Goal: a surface energy of 2.167 J/m², with a tolerance of 0.020 J/m². Candidates: 13 films with (110) faces that contain tungsten. Method: EAM in LAMMPS, one crystal per run. Earlier calculations give the mean nearest-neighbour distance of each candidate:

<table>
<tr><th>candidate</th><th>crystal structure</th><th>film</th><th>mean nearest-neighbour distance (Å)</th></tr>
<tr><td>CuPt2W(110)</td><td>P4/mmm</td><td>7.8 Å</td><td>2.6814</td></tr>
<tr><td>Ta2W2Mo3(110)</td><td>C2/m</td><td>13.1 Å</td><td>2.7117</td></tr>
<tr><td>TaW2Mo2(110)</td><td>I4/mmm</td><td>4.5 Å</td><td>2.7026</td></tr>
<tr><td>W5Mo2(110)</td><td>C2/m</td><td>12.9 Å</td><td>2.7035</td></tr>
<tr><td>AgW4(110)</td><td>I4/mmm</td><td>9.1 Å</td><td>2.7131</td></tr>
<tr><td>TaW(110)</td><td>CsCl type</td><td>4.6 Å</td><td>2.7505</td></tr>
<tr><td>Ta3WMo2(110)</td><td>P4/mmm</td><td>6.8 Å</td><td>2.7523</td></tr>
<tr><td>FeW3(110)</td><td>Fm-3m</td><td>8.7 Å</td><td>2.6305</td></tr>
<tr><td>TiW2(110)</td><td>C2/m</td><td>7.8 Å</td><td>2.7028</td></tr>
<tr><td>W3Mo4(110)</td><td>C2/m</td><td>12.9 Å</td><td>2.7000</td></tr>
<tr><td>Ta2W2Mo(110)</td><td>I4mm</td><td>9.1 Å</td><td>2.7330</td></tr>
<tr><td>TaWMo2(110)</td><td>Heusler</td><td>6.8 Å</td><td>2.7258</td></tr>
<tr><td>W2Mo5(110)</td><td>C2/m</td><td>13.0 Å</td><td>2.6960</td></tr>
</table>

The choice rests on earlier results for films with (110) faces that contain tungsten. There, the surface energy is mostly lower where the mean nearest-neighbour distance is larger.

Starting with W2Mo5(110) gives 2.515 J/m². The last result is above the target, so the search moves to a larger mean nearest-neighbour distance. TaW(110), with 2.7505 Å, gives 2.175 J/m². That matches 2.167 J/m² within the tolerance, so this is the crystal.